Goal for SiO2 (P4_2/mnm): find the strain along [001] under uniaxial stress that gives a volume per atom of 7.81 Å³, to within 0.01 Å³. Runs are done in the unnamed plane-wave code at the r2SCAN+D4 level. Runs can be done only at -1, 0, +1 and +2 %.

First run at 0 %: 7.74 Å³.

Current value too low. As stretching a crystal usually gives it more volume, +1 % is the setting to try now. It gives 7.77 Å³.

Straight-line estimate: +2.3 %. The run at +2 %, nearest to it, yields 7.80 Å³.

That is within the tolerance of the target, so the search stops here.